**The minimum direct gap of films that contain arsenic: a search for a given value**

Of 8 films that contain arsenic, the aim was to identify one with a minimum direct gap of 1.6 eV, to within 0.1 eV. The minimum direct gap was obtained with PBE+D4 in CP2K 2026.2, candidate by candidate. For each candidate, the mean nearest-neighbour distance from earlier calculations is collected in the table below.

| candidate | crystal structure | film | mean nearest-neighbour distance (Å) |
|---|---|---|---|
| CdAs(010) | – | 8 Å, As at the surface | 2.57 |
| AlGaInAs3(11-20) | P3m1 | 8.2 Å | 2.49 |
| In5As2P3(110) | – | 10 Å, As at the surface | 2.55 |
| Cd2AsP(010) | – | 8 Å, P at the surface | 2.47 |
| Cd2SbAs(010) | – | 8 Å, Sb at the surface | 2.66 |
| Al2GaAs3(010) | Imm2 | 18.1 Å | 2.45 |
| Cd2BiAs(010) | – | 8 Å, Bi at the surface | 2.74 |
| B2SbAs(11-20) | R3m | 3.5 Å | 2.05 |

Among films that contain arsenic, earlier results had shown that a larger mean nearest-neighbour distance was mostly accompanied by a smaller minimum direct gap. I used this to choose the next candidate. For the first candidate, Cd2SbAs(010), the calculation gave a minimum direct gap of 0.7 eV. Since the result was too low, the next candidate was chosen with a smaller mean nearest-neighbour distance. This was B2SbAs(11-20) (2.05 Å), which gave 1.6 eV. This crystal therefore matched the target of 1.6 eV, and the search was complete after two runs.